## Screening films that contain titanium for a target density of states near the Fermi level

Task: find which of 16 films that contain titanium has a density of states near the Fermi level of 0.408 states/eV per atom, within 0.050 states/eV per atom. Density of states near the Fermi level is calculated one candidate at a time with PBE in VASP 6.6.1.

The table lists the mean nearest-neighbour distance of every candidate, taken from earlier calculations.

| candidate | crystal structure | film | mean nearest-neighbour distance (Å) |
|---|---|---|---|
| Ti2Si3Ge(100) | C2 | 6.4 Å | 2.5555 |
| TiTa3(010) | Cmmm | 4.7 Å | 2.6802 |
| MgZr2TiBi2(100) | Immm | 6.3 Å | 2.9275 |
| Ti3Te4(001) | C2/m | 6.2 Å | 2.6427 |
| TiV3Co3Si2(110) | – | 12 Å, Ti at the surface | 2.3174 |
| Ti2CN(110) | P4/mmm | 8.6 Å | 2.0757 |
| TiPdSi2(100) | Pmn2_1 | 5.9 Å | 2.5044 |
| TiPtGe2(010) | Pmc2_1 | 12.9 Å | 2.5530 |
| Ti2Ta(111) | – | 14 Å, Ta at the surface | 2.8843 |
| HfTi3N4(010) | C2/m | 4.6 Å | 2.0575 |
| TiNbSi4(010) | Amm2 | 7.1 Å | 2.4767 |
| HfTiC2(10-10) | R-3m | 4.6 Å | 2.0690 |
| HfTiCN(110) | P4/mmm | 4.4 Å | 2.1360 |
| TiNbO4(010) | Cmmm | 3.4 Å | 1.9543 |
| TiWO4(100) | Cmmm | 6.7 Å | 1.8944 |
| TiAl3(100) | I4/mmm | 11.5 Å | 2.7176 |

Earlier results for films that contain titanium show that those with a larger mean nearest-neighbour distance mostly have a higher density of states near the Fermi level. This guides the choice of the next candidate.

First run: TiAl3(100), giving 0.641 states/eV per atom. To bring the value down, TiPtGe2(010) (mean nearest-neighbour distance 2.5530 Å, so smaller) is tried: 0.765 states/eV per atom. For TiPtGe2(010), the result departs from the target despite its mean nearest-neighbour distance. The search goes on. HfTiCN(110) follows, chosen for its smaller mean nearest-neighbour distance of 2.1360 Å. Result: 0.338 states/eV per atom. A straight-line estimate gives a mean nearest-neighbour distance of about 2.2044 Å. Of the remaining candidates, TiV3Co3Si2(110) at 2.3174 Å is nearest. Result: 0.426 states/eV per atom. The target is met within the tolerance, and this crystal ends the search.